The question addressed is which biaxial strain in its plane brings the mean nearest-neighbour distance of NbWS4 (single layer) to 2.404 Å, within 0.001 Å. Answers are obtained from GFN1-xTB calculations carried out in tblite. Within this study, a crystal can be evaluated at -1.5, 0, +1.5 and +3 % only.

Starting at +1.5 %, one obtains 2.412 Å. So far the value is too high. It is known that stretching a crystal usually moves its atoms apart. The search therefore moves to -1.5 %, and the result is 2.397 Å.

According to a linear estimate based on the last two runs, the target should be met at about -0.1 %. At 0 %, the nearest setting that can be used, the result is 2.404 Å. This agrees with the target of 2.404 Å within the tolerance, and the search ends after three runs.